Using Quantum ESPRESSO with PBEsol, I determine which of 10 crystals that contain tin has a minimum direct gap of 3.392 eV, to within 0.080 eV, by calculating one candidate after another. Before starting, I collect the known formation energy of each candidate from earlier calculations in a table.

```
candidate              formation energy (eV/atom)
Na2WSnO6 (R-3)                             -1.995
ZrPdSn (half-Heusler)                      -0.845
MoSn2 (P6_222)                              0.101
CdSnH2O4 (Pm)                              -1.366
Hf3Sn3N8 (R3)                              -0.665
Ta2Sn2Pb4O13 (Imm2)                        -1.967
GeSnO4 (C2)                                -1.489
SiGeSn2O8 (P-4m2)                          -1.701
BaSrHfSnO6 (P4_2/mmc)                      -2.863
Si2GeSnO8 (Imm2)                           -2.181
```

Earlier results for crystals that contain tin show that those with a higher formation energy mostly have a smaller minimum direct gap. I use this to guide the choice of the next candidate.

I begin with SiGeSn2O8 and obtain a minimum direct gap of 2.488 eV. The last value is too low. I continue with BaSrHfSnO6, whose formation energy of -2.863 eV/atom is lower, and get 3.412 eV. The result is close enough to 3.392 eV, so this crystal is my answer.